Search among crystals that contain scandium for a target band gap

The aim was to find, among 9 crystals that contain scandium, one whose band gap is 2.81 eV to within 0.10 eV. I used PBE in the unnamed code and calculated one candidate at a time. I start from the volumes per atom obtained in earlier calculations, which the table below gives for each candidate.

| candidate | structure | volume per atom (Å³) |
|---|---|---|
| Sc3Ga2InN6 | R3 | 13.78 |
| ScAlIn2N4 | Pmm2 | 11.58 |
| GdScO3 | Pnma | 12.75 |
| ScAlO3 | I4/mcm | 9.61 |
| ScHfTiCuO6 | R3 | 11.75 |
| Sc3Ru2 | P6_3/m | 19.94 |
| ScP | rock salt | 18.74 |
| BaSc4Si3 | P4/mmm | 23.84 |
| YScO3 | R32 | 13.29 |

I relied on a trend seen in earlier results for crystals that contain scandium: where the volume per atom is larger, the band gap mostly falls.

The first candidate is Sc3Ru2, and its band gap comes out as 0.00 eV. That is too low, so I turned next to a crystal with a smaller volume per atom: ScHfTiCuO6, whose volume per atom is 11.75 Å³. It gives 1.28 eV. Too low, so I looked for a smaller volume per atom and took ScAlO3 (9.61 Å³). The result is 2.81 eV. This is the crystal sought, with a value that matches 2.81 eV within the tolerance.